The question is at which share of Li replaced by Na the volume per atom of Cs2Li2SiO4 (P-1) reaches 18.0 Å³, within 0.1 Å³. This can be answered with calculations using PBE in VASP. Of all the settings one might want, only 0, 25, 50, 75 and 100 % can actually be computed.

I started at 0 %, which gives 16.6 Å³.

The first run used a setting at one end of the range, and its value came out too low. That leaves only the settings on one side, so the next run uses 50 %. It gives 18.0 Å³.

That counts as a match for the target, and the search is finished after two runs.